Which strain along [11-20] under uniaxial stress gives GeBi2Sb2Te7 (P-3m1) the transverse strain I want

Goal: a transverse strain of 0.776 % for GeBi2Sb2Te7 (P-3m1), within 0.100 %, by adjusting the strain along [11-20] under uniaxial stress. Calculations: LDA, CP2K. Runs are possible at -3, -1.5, +1.5 and +3 % and at no other settings.

I started at +1.5 %, which gives -0.474 %. The result so far is too low. Since a crystal that is stretched in one direction usually shrinks across it, I moved to -3 %, which gives 0.949 %. The results at -3 % and +1.5 % fall on either side of the target. A run at -1.5 % gives 0.463 %. The search ends without a match. The target of 0.776 % lies between the results for -3 % and -1.5 %, which are neighbouring settings, but neither is within the tolerance. The closest is -3 %, with 0.949 %. A straight line between the two results reaches the target at about -2.5 %.